## The volume per atom of AlGaIn3Sb5 (Cm) as a function of biaxial strain in the (100) plane

Using PET-OMat-S+D3(BJ) in UPET 0.3.1, we look for the biaxial strain in the (100) plane at which AlGaIn3Sb5 (Cm) reaches a volume per atom of 33.29 Å³, allowing a deviation of 0.10 Å³. Runs exist for -3, -1.5, 0, +1.5 and +3 % and for no other settings, so the question has to be answered on this grid.

At +3 %, the starting point, the result is 33.69 Å³. As stretching a crystal usually gives it more volume, and the present value is too high, the search moves towards +1.5 %. With this setting we obtain 33.06 Å³. No setting meets the tolerance. The target of 33.29 Å³ falls between the results for the neighbouring settings +1.5 % and +3 %, and there is no setting between these two to try. Of the two, +1.5 % comes closer, giving 33.06 Å³. Interpolating linearly, we would expect the target near +2.0 %.